Screening crystals that contain germanium for a given volume per atom

Among 12 crystals that contain germanium, the search looks for a volume per atom of 16.746 Å³, allowing 0.700 Å³. Each candidate is calculated separately with PET-MAD-S 1.6 in UPET.

Known beforehand for all candidates is the mean atomic mass, given here:

```
candidate    structure  mean atomic mass (u)
Ge2BiSb3Se8       C222                    97
TiNbSiGe          Pmmm                    60
Hf3Rh3SiGe2        P-6                   113
SiGeO4            Pmmm                    27
Zr4Si7Ge            Cm                    53
Ge3Sn3C2           R3m                    75
Ti3Co3SiGe2        P-6                    55
Si4Ge4Sn3Pb         P1                    81
Li2GeO3         Cmc2_1                    22
SiGeO4            C2/m                    27
GeSnSe2             Cm                    87
Ge2N2O            Imm2                    38
```

For crystals that contain germanium, earlier results link a higher mean atomic mass to a larger volume per atom in most cases. Candidates are chosen with this in mind. The search starts with Ge2N2O, which gives 13.786 Å³. Since the value is below the target, the search moves to a higher mean atomic mass. Zr4Si7Ge, at 53 u, yields 16.959 Å³. The search ends with this crystal.